We have been working through 12 crystals that contain oxygen to find one with a volume per atom of 12.511 Å³, within 0.400 Å³, by calculating the volume per atom of each candidate in turn with optB88-vdW in SIESTA.

The following table lists the candidates together with their mean atomic mass, known in advance.

| candidate | mean atomic mass (u) |
|---|---|
| SnPbO3 (Amm2) | 74.8 |
| Hf3TiO8 (I-42m) | 59.3 |
| NbAlO4 (P-4m2) | 30.6 |
| SnO2 (Pbcn) | 50.2 |
| MgZn3O4 (P3m1) | 35.6 |
| PbO (wurtzite) | 111.6 |
| Sr2HfTiO6 (P4/mmm) | 49.8 |
| AlIO (Pmmn) | 56.6 |
| ZnCdSn2O4 (P4/mmm) | 59.9 |
| HfPbO3 (P4mm) | 86.7 |
| BaSrZr2O6 (Fm-3m) | 50.3 |
| Ba2TaRuO6 (P4/mmm) | 65.3 |

Among crystals that contain oxygen, a higher mean atomic mass has generally gone together with a larger volume per atom in earlier results, so the search was steered accordingly.

The search opened with NbAlO4, which gave 10.086 Å³. Since the value lay below the target, the next candidate was Sr2HfTiO6, which has a higher mean atomic mass of 49.8 u, and its calculation returned 13.181 Å³. This is too high, so we turned next to a crystal with a lower mean atomic mass, namely MgZn3O4, whose mean atomic mass is 35.6 u. It gave 12.208 Å³. With this result the sought crystal had been found, and no further candidates were examined.